For MgCd4HgSe6 (Cm) I look for the share of Se replaced by S that brings the effective hole mass to 0.34 mₑ within 0.01 mₑ. The runs are r2SCAN calculations done in VASP. Only the settings 0, 33.3, 50, 83.3 and 100 % are open to calculation.

The first run, at 83.3 %, gives 0.42 mₑ.
The value is above the target. A single run does not tell me the direction, so I try 33.3 % next and get 0.31 mₑ.
Drawing a straight line through the two latest results, I expect the target at roughly 47 %. The nearest setting I can use is 50 %. It gives 0.34 mₑ.
This result lies close enough to 0.34 mₑ, and the search ends after three runs.